### Effect of share of As replaced by Bi on the lattice parameter c of BaPd2As2 (P4/mmm), with a target value in view

The aim is to find the share of As replaced by Bi at which BaPd2As2 (P4/mmm) has a lattice parameter c of 6.1265 Å, to within 0.0400 Å. I use PBEsol in GPAW. Runs are available at 0, 25, 50, 75 and 100 % and at no other settings.

Starting at 0 %, I get 5.6385 Å.
My first run used the setting at one end of the range, and its result came out too low. That leaves only settings on one side, so I ran 25 % next, which gives 5.8903 Å.
A linear estimate from the two latest runs gives about 48 %. The closest setting I can use is 50 %. It gives 6.1308 Å.
This meets the target within the tolerance, which ends the search after three runs.

The table below lists every run described above, in the order I made them.

```
share replaced (%)	c (Å)
0	5.6385
25	5.8903
50	6.1308
```